This search looked for an effective hole mass of 0.327 mₑ, within 0.080 mₑ, among 13 crystals of three elements. The effective hole mass was computed candidate by candidate with SCAN in GPAW. Earlier calculations had already given the minimum direct gap for every candidate. These values are shown in the table.

```
candidate         structure  minimum direct gap (eV)
InBN2                  P3m1                     1.16
GeC3O8                   C2                     4.93
AlBN2                  P3m1                     5.64
CsTlI2                P-3m1                     3.32
Si3GeO8                  C2                     5.45
KPbBr3     cubic perovskite                     1.84
AlGa4As5                I-4                     1.13
HfSiO4                 Cmmm                     2.47
GaBN2                  P3m1                     3.59
Al3AsP2                P3m1                     2.90
TiCoBi         half-Heusler                     1.85
K3SF                  Pm-3m                     3.14
LuNbO4                P-4m2                     2.48
```

For crystals of three elements, earlier results indicated that the effective hole mass was mostly larger when the minimum direct gap was larger. Candidates were picked on that basis.

The first calculation, for GaBN2, returned 0.664 mₑ. The result lay above the target. The next candidate, Al3AsP2, had a smaller minimum direct gap (2.90 eV) and gave 0.331 mₑ. It matched 0.327 mₑ within the tolerance, which identified it as the crystal looked for. The search took two runs.